### Tuning the band gap of InAgBr2 (P-3m1) by biaxial strain in the (0001) plane

Calculations with B3LYP in VASP 6.6.1 were used to locate the biaxial strain in the (0001) plane at which the band gap of InAgBr2 (P-3m1) came to 2.694 eV, within 0.007 eV. Prior to these calculations, the structures were relaxed with PBE. Only the settings 0, +1.5, +3 and +4.5 % were available for the calculations.

We started at 0 % and obtained 2.739 eV. An extreme setting was used first, and its result was too high. This left settings on one side only. Of these, +1.5 % was calculated next, with a result of 2.691 eV. The search concluded at +1.5 %, where the result of 2.691 eV met the target, after two runs. Interpolation between the runs indicated that exactly 2.694 eV would be reached at about +1.41 %.